This entry records the search for a crystal, among 14 crystals that contain gallium, with an effective electron mass of 0.43 mₑ, within 0.02 mₑ. The effective electron mass is calculated with WC in SIESTA, one candidate at a time. The band gap of each candidate is known from earlier calculations and is listed below.

| candidate | structure | band gap (eV) |
|---|---|---|
| Li3AlGa2S3O3 | P1 | 2.286 |
| GaAlP2 | P-4m2 | 1.470 |
| AlGa3In2N6 | P31m | 1.222 |
| ScAlGaBiO6 | R3 | 2.746 |
| AlGa2As2P | P3m1 | 0.967 |
| Ba2ScGaO4F2 | I4/mmm | 3.303 |
| Al3GaAg4O8 | R-3m | 1.237 |
| KNaGa2O4 | P1 | 2.884 |
| ZnGaTlO4 | R3m | 0.385 |
| Li3AlGa2SO5 | P1 | 2.938 |
| GaInS3 | Cc | 1.149 |
| Al3Ga2As4P | Imm2 | 1.220 |
| Sc2GaN3 | I4/mmm | 0.347 |
| Ga2HgS4 | I-4 | 1.713 |

For crystals that contain gallium, previous results show a tendency for the effective electron mass to be larger where the band gap is larger. This is used to guide the search.

GaInS3 is taken as the starting candidate, and its effective electron mass is found to be 0.20 mₑ.

This lies below the target. With its larger band gap of 2.286 eV, Li3AlGa2S3O3 is calculated next and gives 0.80 mₑ.

A linear estimate from the two most recent results places the target near a band gap of 1.585 eV. The closest remaining candidate is GaAlP2 (1.470 eV), which yields 0.43 mₑ.

This is close enough to the target of 0.43 mₑ, and the search concludes with this crystal after three runs.